Task: among 14 crystals that contain titanium, locate one whose Debye temperature lies within 30.00 K of 238.72 K. Each candidate gets its own r2SCAN calculation in VASP 6.6.1. Each candidate comes with a known mean atomic mass, as follows:

| candidate | structure | mean atomic mass (u) |
|---|---|---|
| TiAs | zinc blende | 61.4 |
| Ti4C3N | Pm-3m | 30.2 |
| TiMoN2 | Pmm2 | 43.0 |
| Ba2TiPbO6 | P4mm | 62.6 |
| CaTiO3 | cubic perovskite | 27.2 |
| TiSi3O8 | Pmmm | 21.7 |
| HfTiBr6 | Fm-3m | 88.2 |
| TiCdCu2Se4 | I-42m | 75.4 |
| TiTaRu2 | Heusler | 107.7 |
| ScTi | Pmma | 46.4 |
| Ti3AlN4 | Pm-3m | 28.3 |
| Ti2N2O | I4/mmm | 27.9 |
| Ti6AlSnC2 | Fm-3m | 45.7 |
| TiGa3N4 | Pm-3m | 39.1 |

The choice follows a trend from earlier results: in crystals that contain titanium, the mean atomic mass and Debye temperature mostly move in opposite directions, so a higher mean atomic mass points to a lower Debye temperature.

We begin the search at Ba2TiPbO6, which yields 446.54 K. The result lies above the target. Next is TiCdCu2Se4, whose mean atomic mass is higher (75.4 u), and it yields 210.16 K. This is the crystal we want, and the search ends.